At which biaxial strain in the (0001) plane does the birefringence of NaScO2 (R-3m) reach -0.313, within 0.002? This is answered with PBEsol calculations in VASP. Calculations can be carried out only at the following settings: 0, +1.5, +3 and +4.5 %.

The first run, at 0 %, gives -0.282. With the first run at the end of the available range and its result too high, all remaining candidates lie on one side. +3 % is tried next and gives -0.304.

A straight line through the last two runs reaches the target at about +4.2 %. The nearest available setting is +4.5 %, which gives -0.314. The search is complete, since this value is within the tolerance.